Progress on adjusting biaxial strain in the (10-10) plane to bring the volume per atom of TaN (P-62m) to a target value

For TaN (P-62m), the task is to tune the biaxial strain in the (10-10) plane until the volume per atom is 11.42 Å³, within 0.02 Å³. Each setting is calculated with PBEsol in SIESTA. The setup allows runs at -1.5, -0.75, 0, +0.75 and +1.5 % only, and nothing in between.

A first run at 0 % yields 11.21 Å³. Our current value was too low. Physics helps here: stretching a crystal usually gives it more volume. That fixes the side of the next setting, +1.5 %, and the run there gave 11.43 Å³. The value is within the tolerance, and we stopped the search at this point, after two runs in total.